Tuning the density of GaAuTe2 (P3m1) by biaxial strain in the (0001) plane

Exercise: at which biaxial strain in the (0001) plane does the density of GaAuTe2 (P3m1) reach 7.167 g/cm³, within 0.020 g/cm³? Calculations with LDA in VASP answer this. Only the settings -2, -1, 0, +1 and +2 % can be used for runs.

We begin at −2 % and obtain 7.520 g/cm³. Because stretching a crystal usually lowers its density, a result that is too high calls for −1 % next. It gives 7.437 g/cm³. By a straight line through the last two runs, the target lies at about +2.3 %. Running +2 %, the closest available, yields 7.178 g/cm³. This matches 7.167 g/cm³ within the tolerance, which ends the search.